### Search over pressure for a chosen volume per atom of Ba3Ti2PbO9 (Amm2)

Target for Ba3Ti2PbO9 (Amm2): a volume per atom of 14.15 Å³, within 0.07 Å³. I vary the pressure and calculate each setting with PBE in VASP 6.6.1. I can only run the calculations at 0, 4, 8 and 16 GPa.

I start at 8 GPa, which gives 13.36 Å³. Pressure lowers the volume per atom. With the current value too low, that points me to 0 GPa, and the run there gives 14.15 Å³. This is close enough to 14.15 Å³, and the search ends.